### Adjustment of biaxial strain in the (010) plane to set the volume per atom of AlInO3 (Cm)

The volume per atom of AlInO3 (Cm) was to be brought to 11.227 Å³, within 0.020 Å³, by choice of the biaxial strain in the (010) plane. The runs used PBEsol in VASP. The set of settings was fixed in advance at -0.8, 0, +0.8 and +1.6 %, so runs could be made at these values only.

At 0 %, the first run gave 11.104 Å³. So far the value had been too low. It is known that stretching a crystal usually gives it more volume. On that basis +1.6 % was chosen next, and it gave 11.376 Å³. A linear estimate from the last two runs put the target at about +0.72 %. The run was made at +0.8 %, the nearest available, and gave 11.239 Å³. This was close enough to 11.227 Å³, and the search was closed after three runs.